Screening crystals of space group Cm by volume per atom: a guide for beginners

Suppose we need a crystal with a volume per atom of 27.2 Å³, within 0.5 Å³, and we have 14 crystals of space group Cm to choose from. The volume per atom is calculated with GFN1-xTB in tblite 0.8.0, one candidate at a time. For each candidate the mean atomic mass is known in advance, as the following table shows.

| candidate | mean atomic mass (u) |
|---|---|
| Al3Ga3As5P | 58.0 |
| W2SeS3 | 90.5 |
| Al7InAs3P5 | 42.7 |
| Si5Ge5PbC | 60.2 |
| Si4Ge3Sn3 | 68.6 |
| Al2In3AsP4 | 59.7 |
| Si6SnC3 | 32.3 |
| Al12Sb2AsP9 | 38.4 |
| In5As2P3 | 81.7 |
| Al5GaAsP5 | 36.2 |
| GaB5PN5 | 18.7 |
| Ge13Sn3 | 81.3 |
| In5As3P2 | 86.1 |
| WMo4S10 | 59.2 |

A helpful pattern comes from earlier results for crystals of space group Cm: when the mean atomic mass is higher, the volume per atom is mostly larger too. We use this to decide where to look.

The first candidate is Si5Ge5PbC, and the calculation gives a volume per atom of 21.9 Å³. This is too low, so we next try a crystal with a higher mean atomic mass: In5As3P2, whose mean atomic mass is 86.1 u. It gives 27.4 Å³. With this result we have found the crystal we were after, and no further calculations are needed. In total, the search for 27.2 Å³ took two runs.